Among 10 crystals of four elements, a crystal with a band gap of 1.941 eV within 0.100 eV is sought. The band gap is calculated for one candidate at a time, with HSE06 in VASP. Before these calculations, the structures were relaxed with PBEsol. The mean atomic mass is already known for each candidate and is listed below.

| candidate | structure | mean atomic mass (u) |
|---|---|---|
| Ta4WCN4 | P3m1 | 97.57 |
| Na2Ga2Te3Se | Fmm2 | 80.90 |
| BaHf2PbO6 | Pm | 79.75 |
| Sr2HfTiO6 | P4/mbm | 49.76 |
| TiFe2PbO6 | R3 | 46.28 |
| RbHfAgTe3 | P2_1/m | 125.77 |
| Cd3PbSeS3 | P3m1 | 89.95 |
| Ba6LiBiN2 | P-6m2 | 106.79 |
| AlIn2SbAs4 | P3m1 | 84.76 |
| Zr4HfWN6 | Pm | 67.61 |

The choice is guided by earlier results for crystals of four elements, in which a higher mean atomic mass mostly came with a smaller band gap. The first candidate is Ba6LiBiN2, with a calculated band gap of 0.000 eV. A lower mean atomic mass is sought because the last value is too low. The candidate BaHf2PbO6 (79.75 u) is taken and gives 4.946 eV. A straight-line estimate through the last two results gives a mean atomic mass of about 96.18 u. The nearest remaining candidate, Ta4WCN4 at 97.57 u, yields 0.000 eV. From a straight line through the two most recent points, a mean atomic mass of about 90.58 u is expected to meet the target. Among those left, Cd3PbSeS3 (89.95 u) is nearest, and its result is 2.011 eV. The target of 1.941 eV is met, so this is the crystal that was looked for.